### Crystals that contain cadmium: selection by density

The aim is to find, among 13 crystals that contain cadmium, one with a density of 4.84 g/cm³ within 0.07 g/cm³. Candidates are calculated one at a time with revPBE+D3 in SIESTA.

The table below gives the known mean atomic mass of every candidate.

| candidate | mean atomic mass (u) |
|---|---|
| CdHgS2 (R3m) | 94 |
| Zn2CdTe3 (C222_1) | 104 |
| Zn3CdSe4 (Pm) | 78 |
| HgCdSe2 (R3m) | 118 |
| MgCdI4 (P2_1/m) | 107 |
| Cd3HgTe3S (Ima2) | 119 |
| Mg6ZnCdO8 (Cmmm) | 28 |
| Cd3HgTe3S (Imm2) | 119 |
| CsRbCd2F6 (Fm-3m) | 56 |
| ZnBe2CdTeSe3 (Cm) | 70 |
| CsCdF3 (cubic perovskite) | 60 |
| Zn3CdTe4 (Pm) | 102 |
| Cd3Br2Cl2F2 (Fmmm) | 67 |

Previous calculations on crystals that contain cadmium show a tendency for the density to be higher when the mean atomic mass is higher, and this informs the selection.

1. Starting with Zn3CdTe4, the result is 5.55 g/cm³.
2. As the value is above the target, ZnBe2CdTeSe3 is tried next, having a lower mean atomic mass (70 u). It yields 5.25 g/cm³.
3. The result exceeds the target, so the search turns to a lower mean atomic mass. With CsRbCd2F6, whose mean atomic mass is 56 u, the value is 4.84 g/cm³.

This lies within the tolerance of the target, and the crystal is the one looked for. The search ends after three runs.